**Tuning the uniaxial stress of Pb2SeS (Pmm2) by strain along [010] under uniaxial stress**

At which strain along [010] under uniaxial stress does the uniaxial stress of Pb2SeS (Pmm2) reach 4.042 GPa, within 0.500 GPa? LDA calculations in CP2K 2026.2 answer this. The entries for this crystal cover -3, -1.5, +1.5 and +3 % and no other settings.

First run: −3 %, giving −5.521 GPa. The current result is too low, and more stretching needs more tensile stress. The search therefore moves to +1.5 %. This gives 2.168 GPa. Drawing a straight line through the last two runs puts the target near +2.6 %. The closest available setting is +3 %, which gives 3.892 GPa. The result lies within the tolerance, and the search stops here.